For Ti2SiGe (C2/m), I'm looking for the biaxial strain in the (001) plane that gives a mean nearest-neighbour distance of 2.653 Å ± 0.001 Å, using PBE in CP2K. The runs are limited to the following settings: -1, 0, +1 and +2 %.

First run at 0 %: 2.633 Å.

Stretching a crystal usually moves its atoms apart. Given that the value is too low, +2 % is the sensible next setting, and it gives 2.653 Å.

Good enough. The search ends here, after two runs in total.